Which of these 11 films that contain arsenic has a work function of 4.008 eV, to within 0.050 eV? We work through them one at a time with PBE in Quantum ESPRESSO. The following table collects the mean nearest-neighbour distance of the candidates from earlier calculations.

| candidate | crystal structure | film | mean nearest-neighbour distance (Å) |
|---|---|---|---|
| Nb2AsP(010) | Imm2 | 5.2 Å | 2.519 |
| AlGa2As2N(100) | I-4m2 | 5.7 Å | 2.214 |
| SrCo2As2(101) | I4/mmm | 11.3 Å | 2.455 |
| BaCoNiAs2(100) | I-4m2 | 6.1 Å | 2.493 |
| CaNi2As2(100) | I4/mmm | 6.2 Å | 2.453 |
| BaMn2As2(101) | I4/mmm | 11.2 Å | 2.570 |
| Ga3In2As3N2(100) | Imm2 | 3.9 Å | 2.230 |
| SrPd2As2(100) | I4/mmm | 8.9 Å | 2.642 |
| LiFeAs(100) | P4/nmm | 7.6 Å | 2.417 |
| Cs2ZrAsP(100) | Immm | 7.8 Å | 2.942 |
| NiAs(11-20) | NiAs type | 9.1 Å | 2.368 |

Earlier results tell us that for films that contain arsenic, the work function is mostly smaller when the mean nearest-neighbour distance is larger. That guides the choice here. We begin with Ga3In2As3N2(100) and obtain 4.492 eV. Too high. The next candidate is LiFeAs(100), with a larger mean nearest-neighbour distance of 2.417 Å, and it gives 4.129 eV. Drawing a straight line through the last two points, we expect the target near a mean nearest-neighbour distance of 2.479 Å. So we take BaCoNiAs2(100) (2.493 Å) and get 3.448 eV. A linear estimate from the last two results points to a mean nearest-neighbour distance of about 2.431 Å. The closest remaining candidate is CaNi2As2(100), at 2.453 Å. It gives 4.018 eV. The result lies within the tolerance, so this crystal is the one we wanted.